## Which value of the biaxial strain in the (010) plane gives Y2GeSnO7 (Cm) the wanted band gap

We sought the biaxial strain in the (010) plane at which the band gap of Y2GeSnO7 (Cm) reaches 4.094 eV, within 0.004 eV. The band gap was calculated with LAK in VASP 6.6.1. All structures were first relaxed with PBE. Only -2.25, -1.5, -0.75 and 0 % are available as settings for the runs.

Starting at 0 %, we obtain 4.014 eV. An extreme setting was tried first. It gave a value that was too low, which left settings on one side only. The second run, with -0.75 %, gave 4.049 eV. The linear estimate is -1.71 %. The nearest setting we can use is -1.5 %. It gives 4.077 eV. A straight line through the last two runs reaches the target at about -1.96 %. The nearest available setting is -2.25 %, which gives 4.095 eV. This is within the tolerance, and the search ends.